### Reaching a chosen effective electron mass in LaYSc2O6 (Cm) by adjusting biaxial strain in the (001) plane

Calculations with vdW-DF-cx in SIESTA 5.4.2 are used to determine the biaxial strain in the (001) plane at which the effective electron mass of LaYSc2O6 (Cm) comes to 1.403 mₑ, within a tolerance of 0.008 mₑ. Before these calculations, the crystal structures had been relaxed with a different method, namely LDA. In answering it, we can draw only on calculations at -1, 0, +1 and +2 %, the settings at which runs are possible.

At +2 %, the initial run gives a value of 1.465 mₑ.

With the first setting at the end of the range giving a value that is too high, there is only one direction left in which to look. The search therefore continues with 0 %, which yields 1.367 mₑ.

A linear estimate from the last two runs places the target at roughly +0.7 %, so the next run is at the nearest available setting, +1 %. It gives 1.401 mₑ.

This meets the target of 1.403 mₑ within the tolerance, and so the search is finished.

To close this part, the table below summarizes every run in the sequence in which it was carried out.

```
strain (%)  electron mass (mₑ)
2                        1.465
0                        1.367
1                        1.401
```